Using PBEsol in VASP, I looked for the biaxial strain in the (001) plane that brings the minimum optical phonon frequency of Si3GeO8 (Immm) to 187.01 cm⁻¹, to within 1.00 cm⁻¹. Keep in mind that we can run it at -1.5, -0.75, 0, +0.75 and +1.5 %, and at no other setting.

The first run, at 0 %, gave 201.37 cm⁻¹. That is too high, and from one run alone it isn't clear which way to go, so the second run was at +1.5 %. It gave 211.29 cm⁻¹. The linear estimate from the two latest runs is about -2.17 %. At -1.5 %, the nearest setting available, the result was 186.71 cm⁻¹. That meets the target within the tolerance, so there was no need to go further. In all, the search used three runs.